Candidates among crystals of four elements for a set minimum optical phonon frequency

PET-MAD-S 1.6 calculations in UPET are run on 11 crystals of four elements, one at a time, until one shows a minimum optical phonon frequency of 17.59 cm⁻¹ within 3.00 cm⁻¹. The bulk modulus of every candidate is known from earlier calculations and listed below.

| candidate | structure | bulk modulus (GPa) |
|---|---|---|
| Zr4HfTi3Si8 | Pm | 132.8 |
| AlInBAs3 | Cm | 76.2 |
| Be3Cd4Te6Se | Cm | 45.2 |
| In2BAsP2 | Cm | 79.7 |
| AlGa2Sb2As | Imm2 | 55.3 |
| ZrTi3Si4Ge4 | C2 | 114.7 |
| Cd4Hg2Te3Se3 | P3m1 | 41.8 |
| Al2CuAgS4 | I-4 | 73.6 |
| SrLuAl4Ge4 | P2/m | 66.5 |
| In6Sb3As2P | Pm | 49.8 |
| Si4GeSnN8 | Pm | 210.2 |

Earlier results for crystals of four elements show that those with a higher bulk modulus mostly have a higher minimum optical phonon frequency. This guides the choice.

1. We begin with AlInBAs3. Its minimum optical phonon frequency comes out as 76.55 cm⁻¹.
2. This is too high, so the next candidate has a lower bulk modulus: Be3Cd4Te6Se, at 45.2 GPa. It gives 28.53 cm⁻¹.
3. To bring the value down, the next choice has a lower bulk modulus: Cd4Hg2Te3Se3, with 41.8 GPa, giving 15.66 cm⁻¹.

That matches the target of 17.59 cm⁻¹, and the search among the crystals stops here.